The task is to find the biaxial strain in the (0001) plane at which ZrHfAl4C5 (R3m) has a volume per atom of 11.260 Å³, to within 0.030 Å³. The calculations use PBEsol in VASP. The choice of settings is limited to -3, -2, -1 and 0 %.

The first run, at 0 %, gives 11.795 Å³. So far the result is too high. We know that stretching a crystal usually gives it more volume. This points to -2 % as the next setting, which gives 11.431 Å³. A straight line through the last two points hits the target at about -2.9 %. At -3 %, the closest available, we obtain 11.252 Å³. The value is close enough to the target, so the search ends after three runs.

The following table summarizes every run in the order in which it was performed.

```
strain (%)  volume per atom (Å³)
0                         11.795
-2                        11.431
-3                        11.252
```